Mg2ZnO3 (Immm): the biaxial strain in the (010) plane that gives a chosen volume per atom

Goal: the biaxial strain in the (010) plane at which the volume per atom of Mg2ZnO3 (Immm) reaches 9.680 Å³, within 0.020 Å³. Calculations use PBE in VASP 6.6.1. The available settings are -2, -1, 0, +1 and +2 %. No others can be run.

At 0 %, the first calculation gives 9.789 Å³. Current value: too high. Since stretching a crystal usually gives it more volume, the search moves toward -2 %. The run at -2 % gives 9.573 Å³. By a straight line through the last two results, the target lies near -1.0 %. -1 % is the closest setting available. It yields 9.678 Å³. This lies within the tolerance. The search ends.